This record follows a search for the share of Se replaced by Te that brings the formation energy of PdPt3Se8 (R-3) to -0.238 eV/atom, within 0.004 eV/atom. All runs used MACE-MPA-0 in MACE. Keep in mind that runs exist for 0, 37.5, 62.5, 87.5 and 100 % only.

The search begins with a run at 87.5 %. The result is -0.307 eV/atom. That is too low, and one run alone does not show which way to go, so a second run is made at 62.5 %. It gives -0.298 eV/atom. The value moved toward the target, though not far enough. A run further on, at 37.5 %, gives -0.275 eV/atom. We are closer but not yet there, so the next run goes further, to 0 %, and gives -0.236 eV/atom. That is close enough to the target of -0.238 eV/atom, and the search ends after four runs. Between the runs, the value should pass exactly -0.238 eV/atom at about 1.9 %, judging by interpolation.